We seek the pressure at which BaSrZrHfO6 (Pmmm) attains a volume per atom of 13.750 Å³ to within 0.040 Å³, determining it through LDA calculations in the unnamed plane-wave code. Only the settings 0, 2.5, 5, 7.5 and 10 GPa are accessible to the calculations, which restricts the comparison to these points.

Starting at 0 GPa, one obtains 13.868 Å³. The result so far was too high, and since pressure lowers the volume per atom, the next run used 5 GPa, which gave 13.508 Å³. A straight line through the last two runs reaches the target at about 1.6 GPa, and the nearest available setting, 2.5 GPa, gives 13.682 Å³. The target of 13.750 Å³ falls between the results for 0 GPa and 2.5 GPa, two neighbouring settings, and since neither is within the tolerance, the search concluded without a match. The closest result is that of 2.5 GPa, at 13.682 Å³, while a straight line between the two points meets the target at about 1.6 GPa.

Each of the calculations discussed above is listed in the table that follows, in the order in which it was run.

\begin{tabular}{lr}
\hline
pressure (GPa) & volume per atom (Å³) \\
\hline
0 & 13.868 \\
5 & 13.508 \\
2.5 & 13.682 \\
\hline
\end{tabular}